## Finding a crystal with a wanted transverse speed of sound among crystals of space group Pmma

A transverse speed of sound of 1.750 km/s, within 0.100 km/s, is wanted from one of 14 crystals of space group Pmma. Calculations with MACE-MPA-0 in MACE test the candidates one after another.

The volume per atom of every candidate is known from earlier calculations. The table lists them.

```
candidate  volume per atom (Å³)
Co3PdSiGe                 12.31
TaVB4                      8.49
Ca2SO                     18.59
Fe3Ni2Pt                  12.35
MgCd                      21.51
HfNi2Si                   13.58
ZrAlFe4                   13.57
Y2MnCo2Ni                 15.82
CoPt                      13.47
MnFe3                     11.40
MgZnSnO4                  12.03
VCrB4                      7.68
Al4CdCo                   16.48
PdPt3SiGe                 15.26
```

Earlier results for crystals of space group Pmma link the two properties: a larger volume per atom usually means a lower transverse speed of sound. We use this to choose.

Starting with Ca2SO, we obtain 3.300 km/s. That is too high. So we take a crystal with a larger volume per atom: MgCd, at 21.51 Å³. It gives 1.756 km/s. So this crystal is the one. The search took two runs.